Candidates come from a set of 10 crystals of space group P4/m, and PET-OMAD-S calculations in UPET give the bulk modulus of each in turn until one reaches 142.9 GPa, within 6.0 GPa. The table below collects the mean nearest-neighbour distance of the candidates from earlier calculations.

```
candidate	mean nearest-neighbour distance (Å)
Li2TaAsO6	1.96
Cs2SnPbI6	3.26
SrZrB4C4	1.75
Y4InPd4Bi	2.84
Y4Pd4SiBi	2.79
Y4GaPd4Bi	2.81
Cs2GeSnI6	3.15
Li2TaNbO6	2.05
Li2TaSbO6	2.05
Ni8WMo	2.50
```

For crystals of space group P4/m, earlier results indicate that the mean nearest-neighbour distance and the bulk modulus mostly move in opposite directions. The search therefore picks candidates by their mean nearest-neighbour distance.

The search begins with Ni8WMo. Its bulk modulus comes out at 234.7 GPa.

Too high, so we turn to Cs2SnPbI6, whose mean nearest-neighbour distance of 3.26 Å is larger. It gives 16.4 GPa.

The last two results suggest, by a linear estimate, a mean nearest-neighbour distance of about 2.82 Å, so the next candidate is Y4GaPd4Bi (2.81 Å). Its result is 87.2 GPa.

To bring the result up toward the target, we choose a smaller mean nearest-neighbour distance: Y4Pd4SiBi with 2.79 Å, giving 91.4 GPa.

This concludes the search with no crystal found. The data collected so far, together with the rule that steers the search, require mean nearest-neighbour distance between 2.50 Å and 2.79 Å for a crystal at 142.9 GPa. None of the remaining candidates meets this condition. The closest case is that of Y4Pd4SiBi, at 91.4 GPa, and the search stops after four runs.